**Screening crystals that contain tin by elastic constant C13**

This section describes a search over 12 crystals that contain tin. The target is an elastic constant C13 of 28 GPa, with a tolerance of 3 GPa, and each elastic constant C13 is computed with r2SCAN+rVV10 in the unnamed code, one candidate at a time.

For each candidate, the mean nearest-neighbour distance from earlier calculations is listed here.

| candidate | structure | mean nearest-neighbour distance (Å) |
|---|---|---|
| HfAl2SnO6 | P4/mmm | 1.973 |
| NbSnS4 | P-3m1 | 2.521 |
| TiSnPb2O6 | P4mm | 2.049 |
| Ge3Sn | P-4m2 | 2.519 |
| TiSnSeS3 | P3m1 | 2.517 |
| ZrTiSn2O6 | R3m | 1.997 |
| ZrTiSnPbO6 | R3m | 2.029 |
| Sn3TeSeS | P3m1 | 2.919 |
| SnSb2O6 | R3 | 2.024 |
| BaSnO2 | P4mm | 2.313 |
| MgZnSn2O6 | R3 | 2.028 |
| Sn3I5Br | P3m1 | 3.142 |

In crystals that contain tin, as earlier results show, the elastic constant C13 mostly decreases as the mean nearest-neighbour distance becomes larger. This served as our guide in the search.

For TiSnPb2O6, the first candidate, the calculated elastic constant C13 is 92 GPa. Since the value is too high, the next choice is Ge3Sn, with a larger mean nearest-neighbour distance of 2.519 Å. Its result is 43 GPa. To bring the value down, we take Sn3TeSeS, which has a larger mean nearest-neighbour distance (2.919 Å). This gives 27 GPa. Since this crystal meets the target, we stop here.